The question here is at which pressure the band gap of ZnS (R3m) reaches 2.16 eV, within 0.01 eV. Calculations with PBEsol in the unnamed plane-wave code are used to answer it. Only the settings 0, 0.3, 0.7 and 1.5 GPa were available for the runs.

With 0 GPa as the first setting, the result is 2.12 eV. Because the opening run already used the outermost setting and came out too low, the search could move in one direction only. The next run used 0.7 GPa, with the result 2.16 eV. This meets the target: at 0.7 GPa, the result is 2.16 eV, reached after two runs.